Among 10 crystals that contain oxygen, we search for one with a volume per atom of 12.29 Å³ within 0.50 Å³, calculating each candidate separately with r2SCAN in VASP.

Below, the table lists the mean atomic mass of each candidate, which is already known.

```
candidate           mean atomic mass (u)
HfTi2SiO8 (C2/m)                      36
BaLiTiNbO6 (F-43m)                    38
In6O (R-3m)                          101
ZrHfO4 (I4_1/amd)                     56
ZnO (P6_3/mmc)                        41
VPb2O4 (I4/mmm)                       76
BaSrHfVO6 (F-43m)                     55
KNaTa2O6 (P4/mmm)                     52
TaGaO4 (P2/c)                         52
KAgO (I4/mmm)                         54
```

For crystals that contain oxygen, earlier results show that a higher mean atomic mass mostly goes with a larger volume per atom, and the choice of candidates followed this trend.

Starting with HfTi2SiO8, the calculated volume per atom is 10.18 Å³.

The value lies below the target. The next candidate, ZnO, has a higher mean atomic mass of 41 u and gives 11.40 Å³.

The result is below the target, so we choose a crystal with a higher mean atomic mass, namely KNaTa2O6 (52 u). It gives 12.54 Å³.

This crystal is therefore the one the search was looking for.